### What biaxial strain in the (010) plane gives FeNiPdPt (Pmmm) the wanted volume per atom

Aim of these runs: find the biaxial strain in the (010) plane at which the volume per atom of FeNiPdPt (Pmmm) comes to 13.126 Å³ within 0.020 Å³. Method: PBEsol, program: VASP. Runs are possible at -1.5, -0.75, 0, +0.75 and +1.5 % only, so I have to work with those points.

First run at 0 %: 13.045 Å³. The value so far is too low. Since stretching a crystal usually gives it more volume, I moved to +1.5 %, which gives 13.207 Å³. The linear estimate from the last two runs is about +0.75 %. Nearest setting available: +0.75 %. Result: 13.127 Å³. That is within the tolerance, so I stop here after three runs.